The question is which of 11 crystals that contain beryllium has a band gap of 3.187 eV, within 0.100 eV. The band gap is calculated for one candidate at a time with r2SCAN in the unnamed code. Values of the mean nearest-neighbour distance from earlier calculations are available for all candidates and are collected below.

| candidate | mean nearest-neighbour distance (Å) |
|---|---|
| MgBe3Te4 (P-43m) | 2.5212 |
| BeSe (zinc blende) | 2.2352 |
| Zn3BeS4 (P-43m) | 2.2128 |
| BeAl2SiP4 (I-42m) | 2.2586 |
| ZnBeTe2 (Pmc2_1) | 2.5010 |
| BeTe (zinc blende) | 2.4496 |
| TiBeCo2 (Heusler) | 2.4000 |
| BePbAs2 (R3m) | 2.4150 |
| BeO (zinc blende) | 1.6437 |
| BeS (zinc blende) | 2.1082 |
| ZnBeSe2 (P-4m2) | 2.3085 |

In earlier results for crystals that contain beryllium, the mean nearest-neighbour distances and band gaps mostly move in opposite directions: a larger mean nearest-neighbour distance goes with a smaller band gap. The search draws on this. For BeS, the first candidate, the result is 3.589 eV. As the value is too high, a candidate with a larger mean nearest-neighbour distance is selected, namely BeSe, with 2.2352 Å. Its result is 3.125 eV. This crystal is therefore the one sought, and the search ends here.